We look for the pressure at which MgGe2SnO4 (P4mm) has a minimum direct gap of 1.98 eV, within 0.01 eV, and run rVV10 calculations in VASP to find it. Runs exist only at the following settings: 0, 1.5, 3 and 6 GPa.

We start at 0 GPa and obtain 1.87 eV.

The search opens at the extreme setting, and the result falls short of the target. Settings on one side are all that is left, and the next run, at 3 GPa, yields 1.98 eV.

That matches the target of 1.98 eV within the tolerance, and the search ends after two runs.